At which thickness of a film with (001) faces does the mean nearest-neighbour distance of Pd (fcc) reach 2.730 Å, within 0.001 Å? We answer this with PET-OMAD-S calculations in UPET. The available settings are 3.9, 7.8, 11.6 and 15.5 Å. No other settings can be run.

At 3.9 Å, the first run gives 2.715 Å.

The first run used an end setting and gave a value that was too low. Only settings on one side remain. The next is 11.6 Å, which gives 2.730 Å.

The result meets the tolerance. We stop here.